Among 8 crystals of the NiAs type, we want one whose bulk modulus is 45.96 GPa, within 1.00 GPa. The bulk modulus comes from rev-vdW-DF2 calculations in VASP, one crystal at a time. For each candidate, the mean nearest-neighbour distance is known from earlier work. Here are the values.

```
candidate  mean nearest-neighbour distance (Å)
SnSe                                      3.03
SnS                                       2.93
InN                                       2.37
CuTe                                      2.72
GeSe                                      2.85
CdSe                                      2.86
PbS                                       3.00
PbSe                                      3.10
```

Which candidate comes next? For crystals of the NiAs type, earlier results help. A larger mean nearest-neighbour distance there mostly means a lower bulk modulus.

The first candidate is SnS. The calculation gives 49.61 GPa.

The result is too high. Next comes a crystal with a larger mean nearest-neighbour distance. We take SnSe (3.03 Å) and get 46.18 GPa.

So this crystal is the one we wanted. We stop.